At what pressure does the density of Ge (diamond) reach 5.29 g/cm³, within 0.02 g/cm³? This is determined by calculations with PET-OMAD-S in UPET 0.3.1. Calculations are possible at 0, 1.5, 3, 4.5 and 6 GPa and at no other settings.

A first run is made at 1.5 GPa. It gives 5.41 g/cm³.

It is known that pressure raises the density. With the current value too high, this points to 0 GPa as the next setting, which gives 5.29 g/cm³.

This value meets the tolerance, and no further runs are needed.